### Finding the biaxial strain in the (0001) plane that gives W4MoN5 (P-6m2) a chosen density

For W4MoN5 (P-6m2), the question is which biaxial strain in the (0001) plane gives a density of 14.68 g/cm³ within 0.04 g/cm³. It is answered with PBEsol calculations, run in VASP 6.6.1. Calculations can be run only at the settings -2, -1, 0, +1 and +2 %, so the answer has to be taken from among these values.

Starting at 0 %, the calculation gives 14.86 g/cm³. Here the value is too high, and stretching a crystal usually lowers its density. This points to +1 % as the next setting, which yields 14.68 g/cm³. Since this falls within the tolerance, the search is complete after two runs.